Among 9 films with (11-20) faces, we look for one with a surface energy of 1.7 J/m², to within 0.1 J/m². Each candidate is calculated in turn, with PET-MAD-S 1.6 in UPET 0.3.1. From earlier calculations we already know the mean nearest-neighbour distance of each candidate:

```
candidate        crystal structure    film  mean nearest-neighbour distance (Å)
CdSnAsP(11-20)                 R3m   6.4 Å                                2.505
V2SiS2N2(11-20)              P-6m2   4.5 Å                                1.960
GeSn2C(11-20)                  R3m   5.8 Å                                2.189
Ag2F(11-20)              CdI2 type   7.6 Å                                2.423
InAlN2(11-20)                 P3m1   9.9 Å                                1.917
CaAlSi(11-20)                P-6m2   8.4 Å                                2.686
GaSe(11-20)              NiAs type  13.4 Å                                2.657
Mg2Sb3(11-20)                P-3m1   9.6 Å                                2.824
LiMoO2(11-20)                 R-3m   6.9 Å                                2.006
```

Earlier results for films with (11-20) faces show that those with a larger mean nearest-neighbour distance mostly have a lower surface energy. We use this to guide the choice.

Our first calculation, for Mg2Sb3(11-20), gives 0.4 J/m². That is too low, so next we take a crystal with a smaller mean nearest-neighbour distance: LiMoO2(11-20), whose mean nearest-neighbour distance is 2.006 Å. It gives 1.7 J/m². That is within the tolerance, so the search is over.